Candidates come from a set of 15 crystals that contain silicon, and PBEsol calculations in the unnamed code give the static permittivity of each in turn until one reaches 9.21, within 0.30.

From earlier calculations, the band gap of every candidate is already known:

| candidate | band gap (eV) |
|---|---|
| Si3Sn3N8 (Cc) | 1.42 |
| Si3Ge2SnN8 (Cc) | 2.71 |
| SiGeO4 (I4_1md) | 3.02 |
| TiSiO4 (F-43m) | 4.14 |
| SiC (P6_3mc) | 2.12 |
| HfSi3Ge2N8 (Cc) | 2.96 |
| SiC (zinc blende) | 1.24 |
| SiS2 (P3_221) | 2.23 |
| Si3Ge3N8 (Cc) | 3.23 |
| ZrSi3Ge2N8 (Cc) | 2.90 |
| Li2SiF6 (P321) | 8.31 |
| HfSiO4 (F-43m) | 4.90 |
| SnSiO4 (F-43m) | 2.96 |
| SiO2 (rutile) | 5.35 |
| Si3GeSn2N8 (Cc) | 1.97 |

For crystals that contain silicon, earlier results indicate that the band gap and the static permittivity mostly move in opposite directions. The search therefore picks candidates by their band gap.

We start with ZrSi3Ge2N8, which gives 10.08.

The result lies above the target. We move to a larger band gap and take Si3Ge3N8 (3.23 eV), which yields 9.08.

This meets the target of 9.21, and the search stops after two runs.